Among 9 crystals that contain oxygen, a crystal with a bulk modulus of 175.76 GPa, within 4.00 GPa, was sought. Candidates were calculated one after another with SG4 in VASP 6.6.1. Earlier calculations had provided the volume per atom for every candidate. These values are given in the following table.

```
candidate         structure  volume per atom (Å³)
SrGeO3     cubic perovskite                  11.0
MgAlGaO4               Imma                  10.0
BaGeO3     cubic perovskite                  11.9
BaZrO3     cubic perovskite                  14.6
CaGeO3     cubic perovskite                  10.5
Ba2Cu2O3               C2/m                  20.5
Ba2ZrTiO6             Fm-3m                  13.5
TeO3                   R-3c                  11.7
InO                  I4/mmm                  18.2
```

For crystals that contain oxygen, a larger volume per atom had mostly coincided with a lower bulk modulus in earlier results, so candidates were selected with this in mind.

The search began with CaGeO3, which gave 189.81 GPa. To bring the value down, the search moved to a larger volume per atom: TeO3, with 11.7 Å³, gave 97.12 GPa. A straight line through the last two results placed the target at a volume per atom of about 10.7 Å³. Of the remaining candidates, SrGeO3 came nearest, with 11.0 Å³, and gave 177.97 GPa. This crystal met the target within the tolerance, which concluded the search after three runs.